### Target band gap among crystals that contain tellurium

The aim is to find a crystal among 9 crystals that contain tellurium whose band gap is 0.8 eV, accurate to 0.1 eV. Candidates are run one at a time with HSE06 in VASP.

The mean atomic mass of all candidates is already available, as shown in the following table.

```
candidate	structure	mean atomic mass (u)
Ga6Cu2As3PTe4	Fmm2	81.97
AuIrTe2	R-3m	161.10
MgTe	zinc blende	75.95
MgZnCd2Te4	Pm	103.11
TeO2	P2_12_12_1	53.20
InAgTeSe	Cc	107.32
MgHg3Te4	P-43m	142.06
ZnTe	P6_422	96.49
GePb3Te4	R3m	150.58
```

In earlier work on crystals that contain tellurium, the band gap has generally been smaller where the mean atomic mass is higher, so we pick candidates with that in mind.

A first calculation, for MgTe, yields a band gap of 3.3 eV.

Since the value is too high, a crystal with a higher mean atomic mass comes next. That is GePb3Te4, at 150.58 u, and it yields 1.2 eV.

Too high, then, so we look for a higher mean atomic mass and pick AuIrTe2 (161.10 u). The result is 0.8 eV.

This crystal is the one sought, which ends the search after three runs.